# Selection among crystals that contain copper by band gap

From a set of 15 crystals that contain copper, a crystal with a band gap of 0.78 eV is sought, with a tolerance of 0.10 eV. The band gap is computed for one candidate at a time using HSE06 in VASP 6.6.1. The geometries were taken from an earlier relaxation carried out with r2SCAN. Each candidate is listed below together with its mean atomic mass, which is already known.

\begin{tabular}{lr}
\hline
candidate & mean atomic mass (u) \\
\hline
InCuSe2 (I-42d) & 84.08 \\
AlCuSe2 (I-42d) & 62.12 \\
GaCuSe2 (I-42d) & 72.80 \\
HfZnCu2S4 (I-4) & 62.40 \\
CuAg (Pmma) & 85.71 \\
AlCuS2 (Pmn2\_1) & 38.66 \\
LaYCu2O4 (P2/m) & 52.36 \\
Tl2CuAgTe4 (I-4) & 136.32 \\
ZnCuTe2 (P3m1) & 96.03 \\
ZnCuAgGeS4 (I-4) & 54.71 \\
YGa3Cu4O8 (C2/m) & 42.52 \\
CdCu2GeTe4 (I-4) & 102.82 \\
Cu3BiS4 (P-43m) & 65.98 \\
Cu2TeS (I-42d) & 71.69 \\
Al3CuAs2Se2 (P-4m2) & 56.53 \\
\hline
\end{tabular}

Among crystals that contain copper, a higher mean atomic mass has mostly been found together with a smaller band gap in earlier results, and the search is directed accordingly.

For LaYCu2O4, the first crystal considered, the calculation gives 3.67 eV. Since the result exceeds the target, the next candidate should have a higher mean atomic mass. CdCu2GeTe4, at 102.82 u, is selected and yields 0.47 eV. A straight line through the last two results places the target at a mean atomic mass of about 97.93 u. Of the remaining candidates, ZnCuTe2 comes closest, at 96.03 u, and gives 0.00 eV. For ZnCuTe2, the value departs from the target rather than approaching it. This indicates that other factors besides the mean atomic mass play a role. The search goes on. Being below the target, this result points to a crystal with a lower mean atomic mass. InCuSe2, whose mean atomic mass is 84.08 u, gives 0.77 eV. This crystal meets the criterion, and no further candidates need to be examined.